**Screening effective electron masses of crystals that contain selenium**

Which of 12 crystals that contain selenium has an effective electron mass of 0.525 mₑ, within 0.050 mₑ? Candidates are calculated one at a time with PBEsol in VASP 6.6.1.

The table below collects the minimum direct gap of each candidate, known from previous calculations.

```
candidate	minimum direct gap (eV)
Cs6ZnSnSe6 (Cm)	1.49
LiInSe2 (I-42d)	1.60
Si3GeP4SeO (P1)	1.11
Cu2SeC2SN2 (Pm)	2.08
ZnIn2Se4 (Aem2)	0.84
Sc3AgAs2Se2 (P-4m2)	1.35
NaGaSe2 (R-3m)	0.87
Zn6Te5Se (Cm)	1.05
ZnCd7Se8 (P3m1)	0.53
CsKMgSe2 (P-4m2)	1.76
MgCd5SeS5 (Cm)	1.20
MgGe2SeS2 (I4/mmm)	0.42
```

Earlier results for crystals that contain selenium show that those with a larger minimum direct gap mostly have a larger effective electron mass. This guides the choice among the candidates.

For LiInSe2, the first candidate, the calculated effective electron mass is 0.205 mₑ. With the value too low, CsKMgSe2 comes next for its larger minimum direct gap of 1.76 eV, and it gives 0.289 mₑ. Too low. Next is Cu2SeC2SN2, which has a larger minimum direct gap (2.08 eV), giving 1.713 mₑ. Ending the search at this point. The runs made so far, read together with the search rule, place the minimum direct gap of the wanted crystal between 1.76 eV and 2.08 eV. No candidate left untried has a minimum direct gap in that interval. The nearest we came was CsKMgSe2's value of 0.289 mₑ.